The task is to find the biaxial strain in the (0001) plane at which SiC (R3m) has a mean nearest-neighbour distance of 1.8948 Å, within 0.0004 Å, using PET-OMat-S calculations in UPET 0.3.1. The calculations can only be run at a fixed set of settings: 0, +1.2, +2.4 and +3.6 %.

At +3.6 %, the starting point, the result is 1.9027 Å. The result so far is too high, and physics points the way: stretching a crystal usually moves its atoms apart. Moving accordingly to +2.4 % gives 1.9017 Å. The last step went the right way but not far enough, so the next run goes further, to +1.2 %. It gives 1.9001 Å. Closer, but not close enough. Pushing on to 0 % gives 1.8946 Å. That is within the tolerance, so the search ends after four runs. For exactly 1.8948 Å, interpolation between the runs gives a setting of about +0.04 %.